Finding the strain along [0001] under uniaxial stress that gives CuAuSn2 (P-3m1) a wanted Fermi velocity

We want the Fermi velocity of CuAuSn2 (P-3m1) to be 11.975 ×10⁵ m/s, within 0.030 ×10⁵ m/s, and vary the strain along [0001] under uniaxial stress to get there. The calculations use LAK in VASP. Structural relaxation was done first, with PBEsol, and the calculations here were run on the resulting structures. Only the following settings can be run: -3, -1.5, 0, +1.5 and +3 %.

At 0 % the result is 12.148 ×10⁵ m/s. The value is above the target. With a single point the direction is not yet known, so we try -1.5 % next and get 12.268 ×10⁵ m/s. From the last two results, a straight line meets the target at roughly +2.2 %. The run at +1.5 %, the closest available, gives 11.980 ×10⁵ m/s. With this, the target 11.975 ×10⁵ m/s is met within the tolerance. The search is complete.